Goal: find the pressure at which AlN (wurtzite) has an isotopically pure lattice thermal conductivity at 300 K of 379.3 W/(m K), within 7.0 W/(m K). We use PET-OMAD-S+D3(BJ) calculations in UPET. Values are available at 0, 5, 10 and 20 GPa. Other settings have no entries.

The search begins at 0 GPa, with a result of 333.4 W/(m K). At the end setting of the first run, the value was too low. So the search can only move one way. 10 GPa comes next, with a result of 417.6 W/(m K). A linear estimate places the target at about 5.5 GPa. So the next run is at 5 GPa, which gives 378.8 W/(m K). That is within the tolerance. In total the search took three runs.